In this exercise, the maximum zone-centre phonon frequency without LO shift of 12 crystals that contain cadmium is calculated one at a time with PET-OMat-S in UPET until one comes within 30.0 cm⁻¹ of 1346.6 cm⁻¹.

The table below lists the mean nearest-neighbour distance of every candidate, taken from earlier calculations.

\begin{tabular}{lr}
\hline
candidate & mean nearest-neighbour distance (Å) \\
\hline
CdP2O6 (P-31m) & 1.79 \\
Li2CdPd (Heusler) & 2.72 \\
Cd2Bi (P6/mmm) & 3.09 \\
Cd2SbCl (P3m1) & 2.80 \\
SrMg2CdH8 (P-3m1) & 1.98 \\
Cd3Se2S (I-4m2) & 2.63 \\
CdCu2PbTeS3 (Cm) & 2.42 \\
Zn4CdAu2Pd (R-3m) & 2.68 \\
Mg2Zn5CdSe8 (R3m) & 2.51 \\
ZnCdHg4S6 (Cm) & 2.49 \\
MnZnCd2O4 (P3m1) & 2.10 \\
ZnCdTe2 (R3m) & 2.73 \\
\hline
\end{tabular}

The choice is guided by earlier results for crystals that contain cadmium, where a lower maximum zone-centre phonon frequency without LO shift is mostly found together with a larger mean nearest-neighbour distance. The search begins with Cd3Se2S, whose maximum zone-centre phonon frequency without LO shift is 241.9 cm⁻¹. Since the result is too low, we pick a crystal with a smaller mean nearest-neighbour distance, namely SrMg2CdH8 (1.98 Å), and get 1366.1 cm⁻¹. That is close enough to 1346.6 cm⁻¹: SrMg2CdH8 gives 1366.1 cm⁻¹, and two runs were needed.